Which of 14 crystals that contain sodium has a band gap of 4.295 eV, within 0.100 eV? We calculate the band gap one candidate at a time with PBE0@PBE in GPAW. These calculations start from structures relaxed with PBEsol.

For all candidates, the mean atomic mass is available beforehand:

| candidate | structure | mean atomic mass (u) |
|---|---|---|
| NaNO2 | Imm2 | 17.25 |
| NaLiS | P4/nmm | 20.66 |
| Na5Li3O4 | P-43m | 16.65 |
| NaBiTe2 | R3m | 121.79 |
| NaS | P6_3/mmc | 27.52 |
| Na2MoSnO6 | R-3 | 35.66 |
| NaNbO3 | P4/mbm | 32.78 |
| Na4IrRuO6 | C2 | 40.10 |
| Na2LuAgI6 | Fm-3m | 109.02 |
| NaBiSe2 | R-3m | 97.48 |
| NaMgF3 | cubic perovskite | 20.86 |
| NaLiAg2Cl4 | Pmm2 | 48.43 |
| Na3LiO2 | Pn-3m | 17.98 |
| NaLiS2 | P6_3/mmc | 23.51 |

Earlier results for crystals that contain sodium show that a higher mean atomic mass mostly goes with a smaller band gap, which guides the choice of candidates.

We start with NaLiS, which gives 4.917 eV. The result exceeds the target. We turn to NaNbO3, whose mean atomic mass is higher at 32.78 u, and obtain 4.242 eV. This is the crystal sought, and the search ends after two runs.